One candidate at a time, PET-OMAD-S calculations in UPET 0.3.1 give the linear thermal expansion coefficient at 300 K of 13 crystals of space group Cmcm until one reaches 10.8 ×10⁻⁶/K, within 0.7 ×10⁻⁶/K.

Known from earlier calculations, the shear modulus values of the candidates are as follows.

| candidate | shear modulus (GPa) |
|---|---|
| TiSi2 | 99.3 |
| AlWB | 148.8 |
| K2AgP | 13.3 |
| YGa | 38.1 |
| CaGa | 25.3 |
| HfSi2 | 90.5 |
| VGaO4 | 57.6 |
| Si | 43.4 |
| HfSi | 79.8 |
| ZrSi | 87.6 |
| VAlB | 158.8 |
| ZrSi2 | 93.7 |
| YSi | 60.9 |

Among crystals of space group Cmcm, those with a higher shear modulus mostly have a smaller linear thermal expansion coefficient at 300 K, according to earlier results. The choice follows that. To begin, ZrSi was calculated. It gives 8.4 ×10⁻⁶/K. Below target, so HfSi is chosen for its lower shear modulus of 79.8 GPa. It yields 8.8 ×10⁻⁶/K. Too low. A crystal with a lower shear modulus comes next: YSi, at 60.9 GPa. It gives 9.1 ×10⁻⁶/K. The last result is below the target, so the search moves to a lower shear modulus. VGaO4, with 57.6 GPa, gives 10.6 ×10⁻⁶/K. The search ends here, after four runs. This crystal is the one sought.